### Finding the pressure that gives AlNi (CsCl type) a chosen volume per atom

The question is at which pressure the volume per atom of AlNi (CsCl type) reaches 11.715 Å³, within 0.040 Å³. Calculations with PBE+D2 in Quantum ESPRESSO are used to answer it. No settings other than 0, 4, 8 and 12 GPa can be run.

At 4 GPa, the first calculation gives 11.453 Å³. Because pressure lowers the volume per atom, the search can respond to a value that is too low in a definite way. It continues with 0 GPa. That run gives 11.736 Å³. This meets the target of 11.715 Å³ within the tolerance. Two runs were needed in total. Interpolation between the calculated points gives about 0.30 GPa for a value of exactly 11.715 Å³.